The question here is which biaxial strain in the (0001) plane brings the maximum zone-centre phonon frequency without LO shift of AlGaSbAs (R3m) to 309.98 cm⁻¹ within 0.60 cm⁻¹, and we address it with PBE in GPAW 26.7.0. Runs were possible at -0.8, 0, +0.8 and +1.6 % and at no other settings, which limits the question to these points.

A first calculation at 0 % gives 311.77 cm⁻¹.

The value is too high. Because one run cannot indicate the direction, a second one at +1.6 % is needed, and it gives 307.83 cm⁻¹.

From the last two runs, a linear estimate puts the target at roughly +0.73 %. At +0.8 %, the closest setting available, the result is 309.59 cm⁻¹.

The value is therefore acceptable, and the search concludes after three runs in total.